The question is at which biaxial strain in the (100) plane the density of ZrTiTe4 (P2/m) reaches 6.167 g/cm³, within 0.020 g/cm³. I answered it with rev-vdW-DF2 calculations in VASP 6.6.1. The runs are limited to -2.4, -1.2, 0, +1.2 and +2.4 %.

The first run, at 0 %, gives 6.392 g/cm³.

Right now the value is too high. Since stretching a crystal usually lowers its density, I moved to +2.4 %. The value there is 6.179 g/cm³.

That result meets the target within the tolerance. No further runs are needed.